The aim is to identify, among 12 crystals that contain germanium, one with a band gap of 1.3 eV within 0.2 eV, and to this end the candidates are calculated one at a time with LDA in Quantum ESPRESSO 7.5.

Earlier calculations have already provided the formation energy for every candidate, and these values are collected below.

```
candidate    structure  formation energy (eV/atom)
MgGeO3             R-3                     −2.5160
Ga2Cd3GeO8          Cm                     −1.6545
Si3Ge3N8            C2                     −0.8697
Zr2Ni2SiGe3         Pm                     −0.5696
Ni4Si5Ge3        P-43m                     −0.3407
Zn4Si3GeN8          P1                     −0.9677
Zn4SiGe3N8          P1                     −0.6556
La2MgGeO6          R-3                     −3.2414
GeC               R-3m                      0.4787
Mg2SiGeN4           Pc                     −1.2039
GeSnC2            P3m1                      0.9635
Ge2SeS          P4/mmm                     −0.2789
```

Previous results for crystals that contain germanium suggest an opposing trend: where the formation energy is higher, the band gap is mostly smaller, and the search draws on this.

The first crystal calculated is Ni4Si5Ge3, which gives 0.0 eV. Because the value is below the target, Zn4Si3GeN8 is tried next, since its formation energy of −0.9677 eV/atom is lower. It returns 3.3 eV. A straight line through the last two results puts the target at a formation energy of about −0.5877 eV/atom. Among the remaining candidates, Zr2Ni2SiGe3 comes nearest, with −0.5696 eV/atom, and it gives 0.0 eV. A linear estimate from the two latest results gives a formation energy of about −0.7264 eV/atom for the target, and Zn4SiGe3N8, which at −0.6556 eV/atom comes nearest among the remaining crystals, gives 2.5 eV. Across the four runs carried out, no crystal met the requirement. The guiding rule and the values already obtained indicate that the desired formation energy should lie between −0.6556 eV/atom and −0.5696 eV/atom, and because none of the untried candidates falls inside these bounds, the search was brought to an end. The nearest value was found for Zn4SiGe3N8, namely 2.5 eV.